# A worked search through crystals of four elements for a given maximum zone-centre phonon frequency without LO shift

Among 12 crystals of four elements, the one with a maximum zone-centre phonon frequency without LO shift of 758.06 cm⁻¹ is to be found, to within 30.00 cm⁻¹. The candidates are calculated one at a time in VASP 6.6.1 with PBEsol. The table below gives the mean nearest-neighbour distance for each candidate, as obtained in earlier calculations.

```
candidate,mean nearest-neighbour distance (Å)
ZrHfSn2O6 (P4/mmm),2.2204
ZrTiGe2O6 (Fm-3m),2.1082
MgAlHC (P4/mmm),2.1368
GePbTeSe (R3m),2.9121
Na2LiCuSe2 (P-6m2),2.6311
K2NaGaAs2 (Ibam),2.8559
Ba2CuClO2 (R-3m),2.2903
TaNb2CN2 (P-6m2),2.2115
AlInCd2O5 (P6_3/mmc),2.1088
K2Hg2SbP (P-6m2),2.9631
MgZrTlIr (F-43m),2.8587
Cs2CdS2O6 (R-3m),1.8982
```

For crystals of four elements, the mean nearest-neighbour distance and the maximum zone-centre phonon frequency without LO shift have mostly moved in opposite directions in earlier results: a larger mean nearest-neighbour distance went with a lower maximum zone-centre phonon frequency without LO shift. The next candidate is chosen on this basis. The calculation is first made for K2Hg2SbP, giving 179.50 cm⁻¹. The result lies below the target. For this reason ZrHfSn2O6 is taken next, as its mean nearest-neighbour distance is smaller (2.2204 Å). A value of 775.87 cm⁻¹ is obtained. The target, 758.06 cm⁻¹, is met within the tolerance, so the search ends with this crystal after two runs.